### The Debye temperature of crystals of space group P4/mmm and the search for a match

Can one of 8 crystals of space group P4/mmm reach a Debye temperature of 253 K? A match within 10 K counts. We test candidates one after another with PET-OMAD-S, run in UPET. Earlier calculations supply one number per candidate: its volume per atom. The table gives these numbers.

| candidate | volume per atom (Å³) |
|---|---|
| TaNbMo2 | 16.298 |
| Mg2AsH | 16.028 |
| Na2HF | 13.048 |
| ZrTiCN | 10.979 |
| Ta2SiC | 13.796 |
| AgPt | 15.655 |
| Sc2AgRh | 17.538 |
| Cu2AgAu | 14.082 |

A rule of thumb guides the next pick. In earlier results for crystals of space group P4/mmm, those with a larger volume per atom mostly have a lower Debye temperature. The first candidate is Ta2SiC. Its Debye temperature comes out at 379 K. The result is above the target. We turn to a crystal with a larger volume per atom: AgPt, at 15.655 Å³. Its result is 252 K. The result is within the tolerance of the target value. This crystal is the answer.